Which of 10 crystals of four elements reaches a density of 4.658 g/cm³, within 0.300 g/cm³? We answer this with PBE in CP2K, calculating one candidate at a time. Below, we list the mean atomic mass that is already known for each candidate.

\begin{tabular}{lr}
\hline
candidate & mean atomic mass (u) \\
\hline
GaIn2Cu3O6 (C2/m) & 49 \\
YScAlN3 (Imm2) & 34 \\
Ti2Nb3C2N3 (Amm2) & 44 \\
Hf5P2CN2 (Cm) & 99 \\
NbWMo2Ge8 (Pmmm) & 87 \\
MgTi2GeO6 (R3) & 29 \\
Sr2TaAlO6 (Fm-3m) & 48 \\
NaLuPd6O8 (Pm-3) & 60 \\
ZrHf3CN3 (Pmm2) & 85 \\
ZnCdSnO4 (Imma) & 51 \\
\hline
\end{tabular}

In earlier results, crystals of four elements whose mean atomic mass is higher mostly show a density that is higher. The choice of candidates relies on this. The first candidate is GaIn2Cu3O6, with a density of 6.036 g/cm³. The result exceeds the target. We pick YScAlN3, with a lower mean atomic mass of 34 u, and obtain 4.767 g/cm³. This crystal reaches the target of 4.658 g/cm³ within the tolerance, and the search stops.